This section determines the biaxial strain in the (11-20) plane at which LuGaO3 (P6_3/mmc) attains a volume per atom of 12.32 Å³, with a tolerance of 0.02 Å³. All runs use PBE in SIESTA 5.4.2. The available runs are limited to -2.4, -1.6, -0.8 and 0 %.

A first calculation at -0.8 % gives 12.36 Å³.

The value so far is too high. It is known that stretching a crystal usually gives it more volume. The next setting is therefore -1.6 %, on the side this points to. It gives 12.27 Å³.

The search ends without a setting that meets the tolerance. The target of 12.32 Å³ is bracketed by the results for -1.6 % and -0.8 %, which are neighbours. Of these, -0.8 % comes closest, with 12.36 Å³. Between the two results, a straight line meets the target near -1.16 %.